The question addressed here is at which biaxial strain in the (001) plane the volume per atom of MnRu3O8 (C2/m) reaches 10.54 Å³, within 0.02 Å³, and calculations with UPET 0.3.1 at the PET-OMat-S level are used to answer it. It should be kept in mind that the available settings are limited to -1.5, 0, +1.5 and +3 %.

The opening run is made at 0 % and returns 10.68 Å³. The result so far was too high, and since stretching a crystal usually gives it more volume, the next run used −1.5 %, which gave 10.55 Å³. The result is therefore close enough to the target, and the search concluded after two runs.